Which of 13 crystals of four elements comes to a band gap of 1.2 eV, within 0.1 eV, was determined through successive PBE calculations in GPAW, one candidate per run. Before the calculations, the structures were relaxed with PBEsol.

The candidates are listed below together with their known mean atomic masses.

<table>
<tr><th>candidate</th><th>mean atomic mass (u)</th></tr>
<tr><td>HfSi2GeO8 (C222)</td><td>36.3</td></tr>
<tr><td>LuAl2BiO6 (P4/mmm)</td><td>53.4</td></tr>
<tr><td>ZrHfGe2O8 (P-4m2)</td><td>45.2</td></tr>
<tr><td>YTi2AuO6 (Pmn2_1)</td><td>47.8</td></tr>
<tr><td>Cr3PtTe3Se (P3m1)</td><td>101.6</td></tr>
<tr><td>BaSrOsO4 (I4mm)</td><td>68.5</td></tr>
<tr><td>Al4AsPN2 (Pm)</td><td>30.2</td></tr>
<tr><td>Ba2Hf2SiCl5 (Immm)</td><td>83.7</td></tr>
<tr><td>InBSbP (P3m1)</td><td>69.6</td></tr>
<tr><td>Mg2ZnHgSe4 (Cm)</td><td>78.8</td></tr>
<tr><td>Cu2AgAuSn2 (I4mm)</td><td>111.6</td></tr>
<tr><td>AlGaIn4N6 (Pm)</td><td>53.3</td></tr>
<tr><td>Zr2Hf2Si3Ge (Pm)</td><td>87.0</td></tr>
</table>

For crystals of four elements, earlier calculations indicate that the band gap is mostly smaller where the mean atomic mass is higher. The search made use of this.

The first candidate is Mg2ZnHgSe4, whose band gap comes out as 1.0 eV.

Since the value falls short of the target, the next candidate is InBSbP, whose mean atomic mass is lower at 69.6 u. Its result is 0.3 eV.

The result for InBSbP moved away from the target, contrary to the rule of thumb, which shows that the mean atomic mass is not the only factor. As the value is below the target, AlGaIn4N6 is chosen next for its lower mean atomic mass of 53.3 u, and it gives 0.2 eV.

With AlGaIn4N6, the result moved away from the target despite the rule of thumb, a sign that the mean atomic mass does not account for everything. As the value is below the target, HfSi2GeO8 is chosen next for its lower mean atomic mass of 36.3 u, and it gives 3.6 eV.

Drawing a straight line through the last two points suggests a mean atomic mass of roughly 48.3 u, and YTi2AuO6, at 47.8 u, is the closest candidate left. Its value is 1.2 eV.

This crystal is therefore the one that was sought, and the search ended there.